## Screening crystals that contain boron for a target volume per atom

My aim is a crystal among 12 crystals that contain boron with a volume per atom of 19.89 Å³, give or take 0.50 Å³. I run r2SCAN calculations in the unnamed plane-wave code for one candidate after another.

The following table lists the known mean atomic mass for each candidate.

| candidate | structure | mean atomic mass (u) |
|---|---|---|
| GaB5As6 | Cm | 47.8 |
| InAg2BS4 | I-4 | 58.7 |
| TlCu2BSe4 | I-4 | 82.3 |
| AlInB2P4 | Amm2 | 35.9 |
| ScBP2 | P-3m1 | 29.4 |
| GaB6As | C2 | 26.2 |
| GaIn2BSb4 | Pm | 99.7 |
| Fe4Ni3PdB8 | Cm | 37.0 |
| LaB3C3 | R3m | 29.6 |
| LuNi2B2C | I4/mmm | 54.3 |
| AlB5As2P4 | P3m1 | 29.6 |
| ScAlB2N4 | P3m1 | 18.7 |

To choose the next candidate, I relied on earlier results for crystals that contain boron: in these, a higher mean atomic mass mostly comes with a larger volume per atom. The first calculation, for GaIn2BSb4, gives 28.98 Å³. Above target, so the next candidate is InAg2BS4, with a lower mean atomic mass of 58.7 u. It gives 20.22 Å³. This crystal is the one that matches the target of 19.89 Å³, so the search is complete.